You vary the strain along [100] under uniaxial stress for SrHfO3 (Imma) until its minimum optical phonon frequency comes to 64 cm⁻¹ within 1 cm⁻¹. The calculations run in VASP with PBEsol. You can run the calculation only at -1, -0.5, 0, +0.5 and +1 %.

Run one uses 0 % and returns 72 cm⁻¹. This lies too high. To learn which way the value moves, a second run at −0.5 % follows, giving 77 cm⁻¹.

A linear estimate from the last two runs points to about +0.80 %. You take the closest setting, +1 %, and get 64 cm⁻¹. With this result the search is complete.